Using r2SCAN+rVV10 in VASP, we look for the biaxial strain in the (0001) plane that gives CrSe2 (P6_3/mmc) a minimum direct gap of 0.71 eV, within 0.01 eV. For this question the available settings are -2, -1, 0, +1 and +2 %, and the answer must be drawn from among them.

Starting at -1 %, we find 0.80 eV. Too high, then. To learn which way the value moves, a second run is made at 0 %, yielding 0.75 eV. Drawing a straight line through the last two results, we expect the target at about +0.8 %. The closest setting we can use is +1 %. It gives 0.71 eV. This lies within the tolerance of the target, so the search ends after three runs.